This report tracks a search among 17 crystals with the cubic Laves structure for an elastic constant C11 of 152.6 GPa within 9.0 GPa, using PET-MAD-S 1.6 in UPET 0.3.1, one candidate per run. Earlier calculations give the following mean nearest-neighbour distance for the candidates:

| candidate | mean nearest-neighbour distance (Å) |
|---|---|
| SrPt2 | 2.9255 |
| YPt2 | 2.8560 |
| LaPt2 | 2.9288 |
| TaV2 | 2.6546 |
| MgAg2 | 2.8981 |
| TaNb2 | 2.8469 |
| ZrV2 | 2.7585 |
| Au2Bi | 3.0055 |
| CdPd2 | 2.7815 |
| CaPd2 | 2.8761 |
| BaPt2 | 2.9884 |
| ZrAl2 | 2.7958 |
| NbRu2 | 2.6815 |
| NaAu2 | 2.9421 |
| V2W | 2.5982 |
| LaMg2 | 3.2748 |
| NbZn2 | 2.6478 |

In earlier results for crystals with the cubic Laves structure, the elastic constant C11 is mostly lower where the mean nearest-neighbour distance is larger. This is used to pick candidates.

The first calculation, for ZrV2, gives 166.7 GPa. Above target. The next candidate, ZrAl2, has a larger mean nearest-neighbour distance of 2.7958 Å and gives 256.9 GPa. The result for ZrAl2 runs against the rule of thumb, showing that mean nearest-neighbour distance is not the only factor. We continue. Since the value is too high, we pick Au2Bi, whose mean nearest-neighbour distance is larger at 3.0055 Å. The result is 133.4 GPa. A straight line through the last two results puts the target at a mean nearest-neighbour distance of about 2.9729 Å. Of the remaining candidates, BaPt2 comes nearest (2.9884 Å) and gives 148.9 GPa. That matches the target of 152.6 GPa, so this crystal is the one sought. The search ends after four runs.